## Finding the strain along [010] under uniaxial stress that sets the mean nearest-neighbour distance of KZr2BiO6 (Pmm2)

The question is at which strain along [010] under uniaxial stress the mean nearest-neighbour distance of KZr2BiO6 (Pmm2) reaches 2.1909 Å, within 0.0010 Å. Calculations with MACE-MPA-0 in MACE 0.3.16 answer it. Runs are available only at 0, +1.2, +2.4 and +3.6 %.

Run one is at 0 % and gives 2.1778 Å. The last result was too low. The next setting was chosen on the side indicated by a known effect. That effect is that stretching a crystal usually moves its atoms apart. With +1.2 %, the value is 2.1849 Å. A straight line through the last two runs reaches the target at about +2.2 %. The nearest available setting is +2.4 %. It gives 2.1915 Å. This value lies close enough to the target of 2.1909 Å. The search is complete.